Question: which of the 14 sheets that contain selenium has an electron affinity of 3.8 eV, within 0.1 eV? I calculate the electron affinity with PBEsol in VASP, one candidate at a time. Before these calculations I had relaxed all crystal structures with PBE. Table of band gap for the candidates, taken from earlier calculations:

```
candidate,band gap (eV)
WMoSe4,1.47
As2Se3,1.72
InSbTe2Se,0.53
Zr2Hf2TeSe3S4,0.30
Sc2Te2Se,0.66
GeSnSe2S2,0.27
BiSb5Te3Se6,0.73
GeSnSe4,0.22
SiSe2,2.64
HfSeS,0.77
Ga6Te2SeS3,1.62
Hf3Te2SeS3,0.23
Hf3TeSe2S3,0.50
BiSb3Te2Se4,0.76
```

Among sheets that contain selenium, a larger band gap has mostly gone with a smaller electron affinity in earlier results, so I let the band gap guide my choice.

The first crystal I calculate is BiSb5Te3Se6, with an electron affinity of 4.9 eV.

Above target, so I go to As2Se3, with a larger band gap of 1.72 eV, and get 3.8 eV.

This is the crystal I was looking for, and the search ends after two runs.